Setting the basal-plane phonon-limited resistivity at 300 K of MoSi2 (I4/mmm) by variation of pressure

Calculations (PBEsol, the unnamed code) are used to find at which pressure the basal-plane phonon-limited resistivity at 300 K of MoSi2 (I4/mmm) equals 12.95 μΩ cm, to within 0.20 μΩ cm. No settings other than 0, 3, 6 and 12 GPa can be run.

Starting at 6 GPa, a value of 14.49 μΩ cm is found.

This is too high. The direction is not known from one run, so a second run is made at 12 GPa. It gives 13.05 μΩ cm.

This meets the target of 12.95 μΩ cm within the tolerance. No further runs were made.